To find the strain along [010] under uniaxial stress at which the uniaxial stress of AlGa6InP8 (Pm) is 0.61 GPa, within 0.06 GPa, I ran a series of calculations with CHGNet 0.3.0+D3(BJ) in the chgnet package. Runs are possible only at -1.6, -0.8, +0.8 and +1.6 %, so that is the set of settings to choose from.

The first setting was +0.8 %, with a result of 0.35 GPa.

The value so far was too low, and since more stretching needs more tensile stress, the next setting had to lie on the side that corrects this. I chose +1.6 %, which gave 0.61 GPa. Since this lies within the tolerance, the search was complete after two runs.